This search uses PBEsol in VASP to find out at which pressure the change in volume per atom of Sc3Si2N3O4 (I-4m2) comes to -2.3 %, within 0.2 %. For this, the options are 2.5, 5, 7.5 and 10 GPa, with nothing outside that list.

We start at 5 GPa, which gives -1.9 %.

This is too high, and the right direction is not yet known. At 10 GPa, the second run gives -3.7 %.

Since the target falls between the results at 5 GPa and 10 GPa, we try 7.5 GPa, which lies in between. The result is -2.9 %.

None of the available settings works. Results for 5 GPa and 7.5 GPa lie on either side of -2.3 %, and there is no setting in between. Of the two, 5 GPa is closer at -1.9 %, and a straight-line estimate reaches -2.3 % at about 6.0 GPa.